Runs with LDA in Quantum ESPRESSO are used to find the biaxial strain in the (001) plane that brings the band gap of WTeS (Pm) to 0.589 eV, within 0.020 eV. All structures had first been relaxed, using rev-vdW-DF2. Calculations are available only at -1, 0, +1 and +2 %.

The search starts at 0 %, which gives 0.508 eV. Too low, but a single run gives no direction. A second run at +1 % gives 0.343 eV. The step moved away from the target. Going to the other side, at −1 %, gives 0.593 eV. This meets the target of 0.589 eV within the tolerance after three runs.